## Going through crystals that contain beryllium to hit a chosen density

Out of 13 crystals that contain beryllium, which one has a density of 5.29 g/cm³, within 0.20 g/cm³? We calculate density one candidate at a time with r2SCAN+rVV10 in VASP. For guidance, this is the known mean atomic mass of each candidate:

```
candidate     structure  mean atomic mass (u)
Be2As3P            R-3m                 45.63
Be2Si      antifluorite                 15.37
Be2Sb3P           P-6m2                 69.05
BeTeO4           P4/mmm                 33.43
Be3C             I4/mmm                  9.76
BePbBr6             R-3                 86.95
YBeCl5           P4/mmm                 39.31
Be2TeSe4         I4/mmm                 65.93
BePb2P2            R-3m                 97.07
BeSe        zinc blende                 43.99
Be3CdSe4          P-43m                 56.92
BeTe        zinc blende                 68.31
BeH2           fluorite                  3.68
```

Looking at earlier results for crystals that contain beryllium, we see that a higher mean atomic mass usually comes with a higher density. That tells us where to look.

We start with BeH2, and its density comes out at 1.19 g/cm³.

This is too low. A crystal with a higher mean atomic mass is next. This is Be2Sb3P, with a mean atomic mass of 69.05 u. It gives 5.38 g/cm³.

That's within the tolerance of the target, so we have found our crystal.